Calculations with PBEsol in Quantum ESPRESSO were used to find at which share of Ta replaced by Nb the mean nearest-neighbour distance of LiTaO3 (R3c) came to 1.9436 Å, within 0.0010 Å. The runs were restricted to the following settings: 0, 25, 50, 75 and 100 %.

The run at 50 % came first and gave 1.9305 Å.

With the result too low and no direction yet known, the next run was placed at 75 %. It gave 1.9234 Å.

From the last two runs, a linear estimate placed the target at roughly 4 %. The nearest setting available was 0 %, which gave 1.9442 Å.

With 1.9442 Å at 0 %, the target of 1.9436 Å was met after three runs.

The table below gives every run described above, in the order of execution.

| share replaced (%) | mean nearest-neighbour distance (Å) |
|---|---|
| 50 | 1.9305 |
| 75 | 1.9234 |
| 0 | 1.9442 |